Log: screening crystals that contain magnesium by band gap

I am searching 8 crystals that contain magnesium for a band gap of 0.412 eV, within 0.080 eV, calculating one candidate at a time with PBEsol in Quantum ESPRESSO 7.5.

Listing the formation energy of each candidate, taken from calculations done before:

```
candidate,structure,formation energy (eV/atom)
Mg6Te4SeS,C2/m,-0.969
Mg3CdSeS3,P3m1,-1.174
Mg2CdP2,P-4m2,-0.380
Mg6CdTe4Se3,R3m,-0.899
Mg4CdSe3S2,I-4m2,-1.154
MgCd2S3,Imm2,-0.892
NaLiMgGeO4,C2/m,-2.105
MgSi2GeN4,I-4,-0.757
```

Among crystals that contain magnesium, a higher formation energy has mostly gone with a smaller band gap in earlier results, so I let that guide the choice.

The first candidate is Mg3CdSeS3, and its band gap comes out as 2.042 eV. Too high. I moved to Mg2CdP2, whose formation energy is higher (-0.380 eV/atom), and got 0.000 eV. Below target. Next candidate: MgSi2GeN4, formation energy -0.757 eV/atom, which is lower. It gives 0.000 eV. The result is below the target, so I picked Mg6Te4SeS, with a lower formation energy of -0.969 eV/atom. Result: 0.365 eV. That matches 0.412 eV within tolerance, so I have my crystal.